Which of 12 crystals of space group P2 has a band gap of 1.159 eV, within 0.100 eV? The band gap is calculated with PBEsol in ABINIT, one candidate at a time. Earlier calculations give the formation energy for every candidate, as shown in the following table.

```
candidate   formation energy (eV/atom)
WMoSi4                         −0.4759
GeSn3O8                        −1.6720
YScTa2O8                       −3.3036
ZrHfTiSnO8                     −2.9389
LuTa2AlO8                      −3.1189
AlGaHgS4                       −0.7161
LuScTa2O8                      −3.2922
TaNbIn2O8                      −2.3634
SnSiO4                         −2.0621
Sc6AlInN8                      −1.6765
HfSn3O8                        −2.1543
SiSn3O8                        −1.8930
```

Since earlier results for crystals of space group P2 mostly pair a higher formation energy with a smaller band gap, the candidates are chosen accordingly. The search begins with HfSn3O8. Its band gap is 2.191 eV. Being above the target, this calls for a higher formation energy. GeSn3O8, at −1.6720 eV/atom, gives 1.200 eV. This result lies within the tolerance, so this crystal is the one looked for.